Among 13 films with (100) faces that contain germanium, a crystal with a work function of 4.73 eV is sought, within a tolerance of 0.05 eV. Each candidate is calculated in turn, with PBEsol in VASP. The candidates and their mean nearest-neighbour distance, as obtained in earlier calculations, are as follows.

| candidate | crystal structure | film | mean nearest-neighbour distance (Å) |
|---|---|---|---|
| SrPd2Ge2(100) | I4/mmm | 4.4 Å | 2.5678 |
| NiPdSiGe(100) | Pmn2_1 | 3.4 Å | 2.2451 |
| NiPdGe2(100) | Pmn2_1 | 5.3 Å | 2.3538 |
| Ni2SiGe(100) | Pmn2_1 | 10.1 Å | 2.2780 |
| CoRuSiGe(100) | P2_1 | 4.6 Å | 2.3485 |
| ZrGeTe(100) | P4/nmm | 3.9 Å | 2.7015 |
| TiWSi2Ge2(100) | C2 | 6.2 Å | 2.5376 |
| Ca2Pd2Ge(100) | Fdd2 | 7.4 Å | 2.6415 |
| Re2SiGe(100) | P2_1 | 14.5 Å | 2.4538 |
| SrNi2Ge2(100) | I4/mmm | 6.2 Å | 2.4625 |
| MnAlGe(100) | P4/nmm | 7.7 Å | 2.4744 |
| PtIrGe2(100) | Pmn2_1 | 7.4 Å | 2.4366 |
| CoNiSiGe(100) | P2_1 | 4.5 Å | 2.3258 |

Among films with (100) faces that contain germanium, a larger mean nearest-neighbour distance has in earlier results mostly gone with a smaller work function, and the selection is made accordingly.

1. The first calculation, for ZrGeTe(100), yielded 4.47 eV.
2. The result falls short of the target. The next candidate is therefore Ca2Pd2Ge(100), whose mean nearest-neighbour distance is smaller at 2.6415 Å. Its result was 3.49 eV.
3. The rule of thumb did not hold for Ca2Pd2Ge(100), whose result lies further from the target. The mean nearest-neighbour distance alone is not decisive, so the search proceeds. As the value is too low, the search moved to a smaller mean nearest-neighbour distance, choosing Ni2SiGe(100) (2.2780 Å). The calculation gave 4.79 eV.
4. Drawing a straight line through the previous two results pointed to a mean nearest-neighbour distance of about 2.2948 Å. Among those left, CoNiSiGe(100) (2.3258 Å) was closest. Its result was 4.76 eV.

The result matches the target of 4.73 eV, so this is the crystal that was looked for. The search took four runs.